Using rev-vdW-DF2 in Quantum ESPRESSO, we search for the pressure that gives GaB3As2N2 (Pmm2) a volume per atom of 12.887 Å³, within a tolerance of 0.090 Å³. Keep in mind that the runs are limited to 0, 2, 4 and 8 GPa.

A first run at 0 GPa comes out at 13.959 Å³. We are too high at the moment. Recall that pressure lowers the volume per atom. Following that, we try 4 GPa next, which gives 12.856 Å³.

This lands close enough to 12.887 Å³, and we stop. Interpolated between the runs, the setting for exactly 12.887 Å³ comes out near 3.89 GPa.